Looking for the biaxial strain in the (0001) plane that gives MgGaInO4 (R3m) the wanted strain normal to the plane

We want the strain normal to the plane of MgGaInO4 (R3m) at -0.79 %, within 0.20 %, and need the biaxial strain in the (0001) plane that gets us there. Method: LDA, program: VASP 6.6.1. The available settings are limited to -1.6, -0.8, +0.8 and +1.6 %, and the answer must be sought among these.

We started at -0.8 % and got 0.78 %. The value so far is too high. Since a crystal that is stretched in a plane usually gets thinner across it, the next run uses +1.6 %, which gives -1.47 %. Going by a linear estimate, about +0.87 %. The nearest setting is +0.8 %, giving -0.74 %. +0.8 % does it, with -0.74 %. That is three runs in total.